Calculations with MACE-MPA-0, run in MACE 0.3.16, were used to find the pressure that brings the change in volume per atom of TaVO4 (Cmmm) to −6.62 %, allowing a deviation of 0.30 %. Calculations for this entry are available only at 5, 10, 15 and 20 GPa.

Starting at 5 GPa, the calculation gives −2.62 %. Too high at the extreme setting, so the next run moves inward. At 10 GPa the result is −4.84 %. A linear estimate from the last two results puts the target near 14.0 GPa, so the next run is at 15 GPa, the closest setting available, and gives −6.76 %. This meets the target of −6.62 % within the tolerance, and the search is complete.